Using the unnamed code with r2SCAN+D3(BJ), I determine which of 10 crystals that contain gallium has a bulk modulus of 77 GPa, to within 5 GPa, by calculating one candidate after another. Earlier calculations give the following formation energy for the candidates.

| candidate | structure | formation energy (eV/atom) |
|---|---|---|
| Ga4TeSe2S | Cm | -0.6240 |
| Sc3GaIn2N6 | R3 | -1.1205 |
| Sc3ZnGaCdO8 | R3m | -2.8516 |
| Al3Ga2InAs6 | P31m | -0.4992 |
| ScGaAu2S4 | P-3m1 | -0.9985 |
| ScZnGaO4 | Imma | -2.6010 |
| La2AlGaO6 | C2/m | -3.3465 |
| ScGaIn2O6 | R3 | -2.4047 |
| Ba6GaN5 | P6_3/mcm | -0.6719 |
| Al3Ga2InP6 | P31m | -0.5864 |

Earlier results for crystals that contain gallium show that those with a higher formation energy mostly have a lower bulk modulus. I use this to guide the choice of the next candidate.

My first calculation is for Ba6GaN5. It gives 58 GPa. The value is below the target. I move to ScGaAu2S4, whose formation energy is lower (-0.9985 eV/atom), and obtain 78 GPa. That matches the target of 77 GPa within the tolerance, and I stop after two runs.